## Pressure and the change in volume per atom of PtIrGe2 (Pmn2_1)

This search looked for the pressure that brought the change in volume per atom of PtIrGe2 (Pmn2_1) to −6.191 %, within 0.200 %, using PET-OMat-S calculations in UPET 0.3.1. The settings open to the runs were limited to 3, 6, 9 and 12 GPa.

The first calculation was done at 6 GPa and gave −3.476 %. The result lay above the target, and a second point was needed to find the direction. At 3 GPa the value was −1.830 %. From the last two runs, a linear estimate placed the target near 10.9 GPa. The closest setting that could be used was 12 GPa, where the value was −6.292 %. That value was close enough to −6.191 %, and the search stopped there, having taken three runs.